**Finding the pressure at which CdSe (wurtzite) reaches a target band gap**

We sought the pressure at which the band gap of CdSe (wurtzite) reaches 0.43 eV, within 0.02 eV, using PBE calculations in the unnamed code. Only the settings -2, -1, 0, 0.3, 0.7, 1.5, 3, 5, 7.5 and 10 GPa are accessible in the present set of runs.

We started at 0 GPa, which gives 0.54 eV. This is too high. Since one run does not show which direction to take, a second run was made at 1.5 GPa, giving 0.61 eV. Linear estimation from the last two results places the target near -2.36 GPa, so we ran -2 GPa, which yields 0.43 eV. Since this result is within the tolerance, no further runs were needed. In total, the search took three runs.

The runs described above are listed below in the order in which they were performed.

| pressure (GPa) | band gap (eV) |
|---|---|
| 0 | 0.54 |
| 1.5 | 0.61 |
| -2 | 0.43 |